# Matching a required band gap among crystals of four elements

Which of 12 crystals of four elements reaches a band gap of 1.474 eV, within 0.200 eV? Candidates are calculated one after another with HSE06 in VASP. All structures had been relaxed with PBEsol before these calculations. The table gives the known mean atomic mass of every candidate.

| candidate | structure | mean atomic mass (u) |
|---|---|---|
| Al3Ga3In2N8 | Pm | 39 |
| Si4GeSnN8 | Pm | 30 |
| Hg3TeSeS | P3m1 | 140 |
| KSr2AsCl2 | P-6m2 | 60 |
| Li2TiSiO5 | P4/nmm | 19 |
| CaSc2ZrO6 | P2_1/c | 32 |
| GaSiPbH | P3m1 | 77 |
| MgZnNF | P-6m2 | 31 |
| MgPb4TeSe4 | R3m | 130 |
| Fe4SbAs3S4 | P1 | 58 |
| Sc2Ge2Te3Se2 | Cm | 86 |
| ZrSiPbO6 | P2 | 47 |

The choice is guided by earlier results for crystals of four elements: where the mean atomic mass is higher, the band gap is mostly smaller.

Candidate one, GaSiPbH, yields 0.000 eV. The result is below target. Next is ZrSiPbO6, with a lower mean atomic mass of 47 u, giving 3.833 eV. The last two results, joined by a straight line, point to a mean atomic mass of about 65 u. Next is KSr2AsCl2 (60 u): 1.204 eV. From a straight line through the last two points, the target lies at a mean atomic mass of roughly 59 u. Fe4SbAs3S4, with 58 u, comes closest and gives 1.411 eV. The result lies within the tolerance, so the search stops at this crystal.